The target is a minimum direct gap of 2.851 eV for AlB2PN2 (Cm), within 0.006 eV. The setting to vary is the strain along [001] under uniaxial stress. Each run uses HSE06@PBE in GPAW. The structures used here come from a relaxation with PBE+D3(BJ). The available settings are -1.5, -1, -0.5 and 0 %. No others can be used.

At 0 %, the first run yields 2.921 eV. An extreme setting was tried first. The value there is too high. Only one direction is left open. Setting −1 % is run next. It yields 2.847 eV. The target of 2.851 eV is met within the tolerance. The search stops here. Between the runs, the value would be exactly 2.851 eV near −0.946 %.